**Finding the biaxial strain in the (0001) plane at which Al2O3 (R-3c) reaches a target minimum direct gap**

Here the biaxial strain in the (0001) plane is varied until the calculated minimum direct gap of Al2O3 (R-3c) lies within 0.020 eV of 5.662 eV. All runs use PBE+D3(BJ) in GPAW 26.7.0. Calculations are limited to a fixed set of settings, namely -0.5, 0, +0.5 and +1 %.

A first calculation at +0.5 % yields 5.824 eV. The value lies above the target. Since one run alone does not reveal the direction, a second run is made at +1 %, which gives 5.674 eV. The result is within the tolerance, so the workflow accepts it and stops the search.